### The gap between filled and empty levels across point defects in crystals that contain cadmium and how to locate a target value

The task is to find, among 10 point defects in crystals that contain cadmium, one whose gap between filled and empty levels is 3.631 eV to within 0.090 eV. Each candidate is calculated in turn with HISS in the unnamed code.

Before starting, it helps to look at what is already known. The distance to the site's neighbours of each candidate has been calculated before and is given below.

| candidate | crystal structure | defect | mean distance to neighbours (Å) |
|---|---|---|---|
| CdAg2SnSe2S2 | Fmm2 | O-doped, cell of 32 atoms | 2.27 |
| In2CdO4 | spinel | 12.5% Ga | 2.02 |
| CdS | rock salt | Gd-doped, cell of 32 atoms | 2.76 |
| Cd5HgSe5S | R3 | Mg-doped, cell of 24 atoms | 2.56 |
| Zn3Cd2Se4S | R3m | Mg-doped, cell of 40 atoms | 2.48 |
| CdSnAs2 | I-42d | In-doped, cell of 32 atoms | 2.61 |
| CdTe | wurtzite | Hg-doped, cell of 36 atoms | 2.83 |
| CdSiP2 | I-42d | Mo-doped, cell of 40 atoms | 2.39 |
| CdSe | wurtzite | Zn-doped, cell of 36 atoms | 2.48 |
| CdHg2Se2S | Cmc2_1 | Te-doped, cell of 36 atoms | 2.77 |

The search is guided by a trend seen in earlier results for point defects in crystals that contain cadmium, where a larger distance to the site's neighbours mostly goes with a smaller gap between filled and empty levels. The first candidate is Mg-doped Cd5HgSe5S, and its gap between filled and empty levels comes out as 1.848 eV. To bring the result up, we pick a crystal with a smaller distance to the site's neighbours, namely O-doped CdAg2SnSe2S2 at 2.27 Å. The calculation gives 1.268 eV. Here the rule of thumb fails: O-doped CdAg2SnSe2S2 takes us further from the target. The distance to the site's neighbours alone does not decide the result, but we continue. Since we are below the target, we move to a smaller distance to the site's neighbours. The candidate is In2CdO4 with 12.5% Ga (2.02 Å), and it gives 3.600 eV. That is within the tolerance, so this crystal is the one we wanted.